### Finding a target band gap among crystals that contain calcium

The search covers 12 crystals that contain calcium and looks for a band gap of 7.47 eV ± 0.20 eV. Each candidate gets its own PBE calculation in ABINIT 10.8.3. From earlier calculations, the candidates have the following formation energies:

```
candidate   structure  formation energy (eV/atom)
CaMgS2           R-3m                     −1.7812
BaCaAl2Ga6       C222                     −0.3629
BaCaRe2H18      P-3m1                     −0.2503
CaHI         P6_3/mmc                     −1.0910
CaHBr        P6_3/mmc                     −1.3132
CaOsS3           Pnma                     −0.7731
BaCaGa8          Cmmm                     −0.3938
Ca4TeS3         Pm-3m                     −1.9504
CaF2             Pnma                     −3.9168
CaTiAl2O6       I-42m                     −2.8109
CaH2         fluorite                     −0.5362
CaMgSi2O6         R-3                     −2.7352
```

Earlier results on crystals that contain calcium guide the selection. Where the formation energy is higher, the band gap is mostly smaller. The first candidate is BaCaRe2H18, with a band gap of 3.57 eV. That is too low, so the next candidate has a lower formation energy: Ca4TeS3, at −1.9504 eV/atom. It gives 2.08 eV. The result for Ca4TeS3 moves away from the target, against the rule of thumb, so the formation energy does not decide everything. Since the value is too low, we choose CaF2, whose formation energy is lower at −3.9168 eV/atom. Its result is 7.49 eV. The result matches the target of 7.47 eV within the tolerance. This is the crystal the search looks for.